In this example we wanted to know at which share of In replaced by Ga the longitudinal speed of sound of InP (zinc blende) reached 5.148 km/s, within 0.070 km/s. We answered this with LDA calculations in CP2K 2026.2. We restricted ourselves to 0, 25, 50, 75 and 100 %, because no calculations could be carried out at any other setting.

We started at 75 % and got 5.795 km/s. The value was above the target, but a single run did not show the direction to move in. We tried 25 % next and got 5.144 km/s. That result fell within the tolerance of the target, and we ended the search after two runs. Interpolating between the runs, we estimated that exactly 5.148 km/s would be reached at about 25.3 %.